At what strain along [001] under uniaxial stress does LaTiAlPbO6 (F-43m) reach a density of 7.36 g/cm³, to within 0.01 g/cm³? To find out, we run MACE-MPA-0+D3(BJ) calculations in MACE 0.3.16 at several settings. The settings available for a run are 0, +1, +2 and +3 %, and nothing in between.

We start at +3 % and get 7.33 g/cm³. So far the value is too low, and stretching a crystal usually lowers its density. That points to +2 % as the next setting, and it gives 7.36 g/cm³. This meets the target within the tolerance. The search took two runs in total.